The goal here is to find the biaxial strain in the (10-10) plane at which AlAs (wurtzite) has a mean nearest-neighbour distance of 2.458 Å, within 0.001 Å. We answer this with r2SCAN, using GPAW. Keep in mind that the settings are fixed in advance. Only 0, +1.2, +2.4 and +3.6 % can be used.

The search begins with a run at +1.2 %, which gives 2.463 Å. We know that stretching a crystal usually moves its atoms apart. With the current value too high, this points to 0 % as the next setting, which gives 2.459 Å. Since this is close enough to 2.458 Å, the search is complete.